Selecting a crystal with a prescribed formation energy from crystals of three elements

The search covers 11 crystals of three elements and seeks a formation energy of -2.9922 eV/atom, within 0.1000 eV/atom. The formation energy of each candidate is calculated separately with PBEsol in VASP 6.6.1. Earlier calculations provide the mean nearest-neighbour distance for all candidates. These values are collected below.

```
candidate         structure  mean nearest-neighbour distance (Å)
In2CuSn3           P6_3/mmc                                 2.81
Li6PtPb2              P-62m                                 2.70
MnPdTe2               P-3m1                                 2.77
CuAg5Sn2               Pmm2                                 2.87
LiPd2Sn2             P4/nmm                                 2.73
AlIn3Sb4               P3m1                                 2.76
V2SnC              P6_3/mmc                                 2.24
Ca3P2O8                R-3m                                 1.72
Ga4GeO8                C2/m                                 1.86
PrGaO3     cubic perovskite                                 2.08
ZrGeO3     cubic perovskite                                 2.21
```

The choice of candidates is guided by earlier results for crystals of three elements, in which a larger mean nearest-neighbour distance mostly coincides with a higher formation energy. The search starts with Li6PtPb2, whose formation energy comes out as -0.3082 eV/atom. Too high a value calls for a smaller mean nearest-neighbour distance, so Ca3P2O8 (1.72 Å) follows. It gives -2.9827 eV/atom. This is the crystal that was looked for, and the search ends.